## Finding a crystal with a given density among crystals of space group Imma

Goal: one of 9 crystals of space group Imma with a density of 5.02 g/cm³, within 0.07 g/cm³. Candidates are calculated singly with SevenNet-l3i5 in SevenNet.

The candidates and their known mean atomic mass are as follows.

```
candidate  mean atomic mass (u)
MgZnPd                       65
MgZnGeO4                     32
Si2GeN4                      26
ZnCdSnO4                     51
LaYHf2O7                     63
MgZnSnO4                     39
Sn4Se3S                      93
ScAl2InN4                    34
MgZnSiO4                     26
```

For crystals of space group Imma, earlier results link a higher mean atomic mass to a higher density in most cases. I pick candidates with this in mind.

For Sn4Se3S, the first candidate, the density comes out as 5.70 g/cm³. Above the target. A crystal with a lower mean atomic mass comes next, MgZnPd with 65 u, giving 6.52 g/cm³. The result for MgZnPd moved away from the target, against the rule of thumb, so the mean atomic mass is not all that counts. I continue the search. Because the result lies above the target, the choice falls on a crystal with a lower mean atomic mass, namely MgZnGeO4 (32 u). The calculated value is 5.06 g/cm³. That matches the target of 5.02 g/cm³ within the tolerance, and I stop after three runs.